**The volume per atom of crystals that contain selenium and the search for a target value**

The search is among 11 crystals that contain selenium. The target is a volume per atom of 30.049 Å³, within 0.300 Å³. Calculations are made singly, with PBE+D3 in CP2K.

The candidates are listed below, with their known mean atomic mass.

| candidate | structure | mean atomic mass (u) |
|---|---|---|
| NaBiSe2 | Imma | 97.48 |
| GeSnSe4 | P-3m1 | 84.54 |
| Na2Li2SeS3 | P3m1 | 29.38 |
| Ga4TeSe3 | P3m1 | 80.43 |
| CaCu2SnSe4 | I-4 | 75.22 |
| Cu2SeBr | R3m | 71.49 |
| Ag2Se | Pn-3m | 98.24 |
| ZnSnSeC | I2_12_12_1 | 68.77 |
| Cd2Hg2SeS3 | P3m1 | 100.14 |
| LiIn2AgSe4 | I-4 | 82.54 |
| Cd2SeS | P3m1 | 83.96 |

Earlier results for crystals that contain selenium show that those with a higher mean atomic mass mostly have a larger volume per atom. This is used to guide the choice. A first calculation is made for CaCu2SnSe4. It gives 26.035 Å³. The result is too low. A higher mean atomic mass is therefore sought. Ag2Se is chosen (98.24 u), and it gives 30.174 Å³. The crystal sought has therefore been found.